This section determines the share of As replaced by N at which AlGa2In3As6 (P3m1) attains a mean nearest-neighbour distance of 2.052 Å, within 0.020 Å, using PBEsol calculations carried out in the unnamed plane-wave code. Calculations are available at 0, 25, 50, 83.3 and 100 % and at no other settings.

We begin at 100 %, where the calculation yields 1.992 Å.

The first run was placed at one end of the range of settings, and its result came out too low. Only settings on one side are left to try, so the search moves to 83.3 %, which gives 2.051 Å. The run at 83.3 % gives 2.051 Å, which meets the target. In all, two runs were needed.